MnZn3Te3Se (Amm2), lattice parameter a. Want 4.280 Å, within 0.005 Å. Will scan pressure. PET-OMat-S calculations in UPET 0.3.1. The available settings are 0, 1, 2 and 4 GPa. Nothing in between can be run.

Initial setting 0 GPa. Got 4.334 Å. The result is too high. From physics, pressure usually shortens the lattice parameters. So the search goes to 2 GPa. It gives 4.278 Å. This meets the target of 4.280 Å. Done after two runs. Interpolating between runs, exactly 4.280 Å would come at about 1.93 GPa.